This entry seeks the share of Cs replaced by Rb at which Cs4Au7Sn2 (R-3m) has a density of 8.443 g/cm³. A deviation of 0.020 g/cm³ is accepted. The runs use r2SCAN in VASP. Only the settings 0, 25, 50, 75 and 100 % are available for runs.

A first calculation at 25 % yields 8.552 g/cm³.

The result is too high. A second point is needed to find the direction. At 50 % the value is 8.441 g/cm³. The result matches the target of 8.443 g/cm³ within the tolerance. The search stops after two runs.